# Finding a target lattice parameter a among crystals of space group P-43m that contain selenium

We are looking among 10 crystals of space group P-43m that contain selenium for one with a lattice parameter a of 6.19 Å, give or take 0.06 Å. Candidates are calculated one by one with PBE in VASP.

For reference, the known values of mean atomic mass are:

\begin{tabular}{lr}
\hline
candidate & mean atomic mass (u) \\
\hline
Mg3CdSe4 & 63 \\
Be3CdSe4 & 57 \\
Cd4Se3S & 90 \\
Be4Se & 23 \\
Be4TeSe3 & 50 \\
Cd4SeS3 & 78 \\
Si4Se3 & 50 \\
Zn4Se & 68 \\
Zn3CdSe4 & 78 \\
As4Se & 76 \\
\hline
\end{tabular}

The choice is guided by earlier results for crystals of space group P-43m that contain selenium, where a higher mean atomic mass usually came with a larger lattice parameter a.

We start with Si4Se3. Its lattice parameter a is 5.20 Å.

Since the value is too low, we try Cd4SeS3, which has a higher mean atomic mass of 78 u. Result: 6.00 Å.

Linear estimate from the last two results: a mean atomic mass of about 85 u. Among the candidates left, Cd4Se3S is closest (90 u) and gives 6.14 Å.

That matches the target of 6.19 Å, and the search ends with this crystal.